The question here is at which share of Sr replaced by Pb the transverse speed of sound of SrSe (rock salt) reaches 2.492 km/s, within 0.030 km/s. We answer it with calculations using PBEsol in VASP. Calculations are available only at the following settings: 0, 25, 75 and 100 %.

A first calculation at 25 % yields 2.231 km/s. That is too low, and one run alone does not show which way to go, so a second run is made at 75 %. It gives 1.921 km/s. The value moved in the wrong direction. A run on the other side, at 0 %, gives 2.511 km/s. That is close enough to the target of 2.492 km/s, and the search ends after three runs.

Here are all the runs from this section, in the order they were made.

```json
[
  {"share replaced (%)": 25, "transverse speed of sound (km/s)": 2.231},
  {"share replaced (%)": 75, "transverse speed of sound (km/s)": 1.921},
  {"share replaced (%)": 0, "transverse speed of sound (km/s)": 2.511}
]
```